Finding the biaxial strain in the (0001) plane that gives Ta2Nb2VC5 (R3m) the wanted mean nearest-neighbour distance

For Ta2Nb2VC5 (R3m), we search for the biaxial strain in the (0001) plane that gives a mean nearest-neighbour distance of 2.187 Å within 0.001 Å, calculating each setting with r2SCAN in VASP 6.6.1. Keep in mind that calculations are available only at -0.75, 0, +0.75 and +1.5 %, so the answer has to be one of these settings.

Starting at +0.75 %, we find 2.199 Å.

So far the result is too high. Recall that stretching a crystal usually moves its atoms apart. Following that, we try -0.75 % next and obtain 2.187 Å.

This is within the tolerance, so the search stops here.